**Finding a crystal with a given volume per atom among crystals that contain gadolinium**

This section identifies which of 15 crystals that contain gadolinium has a volume per atom of 15.53 Å³, within 0.50 Å³. We calculated candidates one by one with PBE+U in VASP 6.6.1. Below, the candidates are listed with their known mean atomic mass.

| candidate | structure | mean atomic mass (u) |
|---|---|---|
| SrGdBrO2 | Cmcm | 71 |
| Gd2Ni5Si4 | C2/m | 65 |
| Gd2CoSi2 | C2/m | 86 |
| NaGdTi2O6 | Pmn2_1 | 37 |
| LaGd2Ru8C6 | Fmmm | 78 |
| GdZnRh | Pnma | 109 |
| GdRuB4 | Pbam | 50 |
| LiGdSiO4 | Pnma | 37 |
| Ca2GdAu14Sb | P3m1 | 173 |
| GdCr6Sn6 | Cmmm | 91 |
| Gd15Al4Ga | R3 | 127 |
| Gd2CdAu2 | P4/mbm | 164 |
| GdRe2B2 | Fddd | 110 |
| Gd5V2B7 | Cmmm | 69 |
| GdIn3Au3 | Pmmn | 156 |

For crystals that contain gadolinium, earlier results show that the volume per atom is mostly larger where the mean atomic mass is higher. The search made use of this. The first calculation, for LiGdSiO4, gives 12.65 Å³. To raise the result, we chose Gd2Ni5Si4, whose mean atomic mass is higher (65 u). This gives 15.13 Å³. This is the crystal that was sought.